For Ta2C (CdI2 type), the pressure giving a density of 15.32 g/cm³, with a tolerance of 0.02 g/cm³, was searched for. The calculations were carried out at the PBE level using Quantum ESPRESSO. Only the settings 0, 3, 6 and 9 GPa can be used for the runs.

The starting point was 0 GPa, for which 14.84 g/cm³ was found. So far the result is too low. It is known that pressure raises the density. Accordingly, 6 GPa is chosen as the next setting, and 15.17 g/cm³ is obtained. The last two results, joined by a straight line, place the target at about 8.7 GPa. At 9 GPa, the nearest setting available, 15.33 g/cm³ was obtained. This lies within the tolerance, and the search is ended.